Here the search runs over 10 crystals that contain silver: the aim is a mean nearest-neighbour distance of 1.936 Å, within 0.030 Å, and each candidate is calculated on its own with PBEsol in VASP.

For every candidate, the mean atomic mass is known in advance:

```
candidate	mean atomic mass (u)
ErCoAgB2 (I-4m2)	71.14
Ni3Ag2Sn2 (Cm)	89.89
AlAgTe2O8 (P2/c)	43.17
ZnAg2Ge (F-43m)	88.44
Cs2TlAgCl6 (P4/mmm)	79.08
In2Ag9Sn (P2/m)	109.93
Cu2AgSn (P3m1)	88.42
BaAgAs (P-6m2)	106.71
Ag5Sn (C2)	109.68
InAg2Au (F222)	131.88
```

The choice is guided by what earlier results show for crystals that contain silver: those with a higher mean atomic mass mostly also have a larger mean nearest-neighbour distance.

Beginning with Cu2AgSn, we obtain a mean nearest-neighbour distance of 2.581 Å. Too high, so we turn to a lower mean atomic mass, choosing AlAgTe2O8 (43.17 u), which gives 1.922 Å. That settles it: this is the crystal that meets the target of 1.936 Å.